# Worked example: finding the strain along [001] under uniaxial stress at which SiGe3 (C2/m) reaches a chosen maximum zone-centre phonon frequency without LO shift

We want the strain along [001] under uniaxial stress that brings the maximum zone-centre phonon frequency without LO shift of SiGe3 (C2/m) to 463 cm⁻¹, with a tolerance of 1 cm⁻¹. To find it, we run calculations with r2SCAN in the unnamed code at several settings. The available settings are limited to 0, +1, +2 and +3 %.

Our first try is at 0 %, and it comes out at 469 cm⁻¹. We began at one end of the range and got a value above the target. The search can only continue in one direction now. Trying +1 % gives 466 cm⁻¹. Using a linear estimate through the last two points gives about +2.0 %. The nearest setting is +2 %, and there the value is 463 cm⁻¹. That is within the tolerance of the target, so no further runs are needed.